## Finding the share of Mo replaced by Ta that gives WMo (Ama2) the wanted lattice parameter a

The task is to find the share of Mo replaced by Ta at which the lattice parameter a of WMo (Ama2) reaches 5.1490 Å, within 0.0050 Å. We answer this with PBE calculations in SIESTA 5.4.2. The available settings are 0, 25, 50, 75 and 100 %. Nothing in between can be computed.

Our starting point is 25 %, with a result of 5.1036 Å. That is too low. One run does not tell us which way to go, so we make a second run at 0 %, which gives 5.0834 Å. Fitting a straight line to the last two points gives about 81 %. The closest setting we can use is 75 %, with a result of 5.1662 Å. A straight line through the last two runs reaches the target at about 59 %. The nearest setting available is 50 %, which gives 5.1467 Å. The result lies within the tolerance, which completes the search.

To keep track of what was done, the runs are summarised here in the order they were made.

| share replaced (%) | a (Å) |
|---|---|
| 25 | 5.1036 |
| 0 | 5.0834 |
| 75 | 5.1662 |
| 50 | 5.1467 |